**Searching crystals of space group I4/mmm for a target maximum zone-centre phonon frequency without LO shift**

We sought, among 9 crystals of space group I4/mmm, one with a maximum zone-centre phonon frequency without LO shift of 433 cm⁻¹, within 10 cm⁻¹. The maximum zone-centre phonon frequency without LO shift was calculated for one candidate at a time, using PW91 in SIESTA 5.4.2. Known values of the mean atomic mass for all candidates are given in the following table.

```
candidate  mean atomic mass (u)
TiAl3                     32.20
ScAu2                    146.30
ScCu2                     57.35
NaSn2                     86.80
Al2Ni                     37.55
YSc2N3                    36.81
ScAg2                     86.90
Li2Sc                     19.61
K2NiO2                    33.78
```

The choice of the next candidate was based on earlier results for crystals of space group I4/mmm, in which a higher mean atomic mass mostly accompanies a lower maximum zone-centre phonon frequency without LO shift.

We began with ScAg2, whose maximum zone-centre phonon frequency without LO shift comes out as 205 cm⁻¹.

The result falls short of the target. Moving to a lower mean atomic mass, we calculated Al2Ni (37.55 u) and obtained 450 cm⁻¹.

With the value above the target, we turned to ScCu2, whose mean atomic mass is higher at 57.35 u, giving 255 cm⁻¹.

With the results in hand and the search rule applied, the wanted crystal is expected to have a mean atomic mass between 37.55 u and 57.35 u. Among the candidates not yet tried, none lies in that range, and the search therefore ends here. The closest value was found for Al2Ni, namely 450 cm⁻¹.